Which of the crystals with the Heusler structure had the wanted density

To find which of 15 crystals with the Heusler structure reached a density of 10.244 g/cm³, within 0.400 g/cm³, candidates were calculated singly with r2SCAN in GPAW. Each candidate's mean atomic mass was already available and is listed below.

```
candidate  mean atomic mass (u)
FeCo2Ge                      62
LiNi2Sn                      61
LiIn2Pt                     108
LiCu2Ge                      52
MnCo2Sn                      73
KLi2Sb                       44
VGaFe2                       58
LiSc2Pt                      73
LiMg2Ge                      32
Ta2VOs                      151
LiPt2Ge                     117
CuAu2Sn                     144
LiNi2Si                      38
Co2CuSn                      75
LiNi2Ge                      49
```

The choice of candidates drew on a pattern seen earlier in crystals with the Heusler structure: where the mean atomic mass was higher, the density was mostly higher as well.

The calculation for LiSc2Pt, the first candidate, gave 6.764 g/cm³. Too low, and the search moved to a higher mean atomic mass, choosing LiIn2Pt (108 u), which gave 10.228 g/cm³. This crystal met the target, and the search ended there.